Target: a minimum direct gap of 1.28 eV, within 0.09 eV, among 9 crystals of three elements. Calculations run one candidate at a time, with PBEsol in FLEUR MaX-R8.1. Geometries come from an earlier relaxation with PBE. Known mean atomic mass of each candidate:

```
candidate  structure  mean atomic mass (u)
CsNaTe        P4/nmm                    94
KSrCl3        P4/mbm                    47
BiSbO4          Cmmm                    66
InAlN2          R-3m                    42
NaInTe2       I4/mcm                    98
Na5AgF6         P2/m                    28
MgZnO2          R-3m                    30
Mg4ZnO5         I4/m                    24
PbZrO3           R3m                    69
```

In crystals of three elements, mean atomic mass is a useful guide, since earlier results mostly pair a higher mean atomic mass with a smaller minimum direct gap.

The first candidate is NaInTe2. Its minimum direct gap comes out as 0.71 eV.

Since the value is too low, CsNaTe is tried next for its lower mean atomic mass of 94 u. It gives 1.34 eV.

That matches the target of 1.28 eV within the tolerance. Search done after two runs.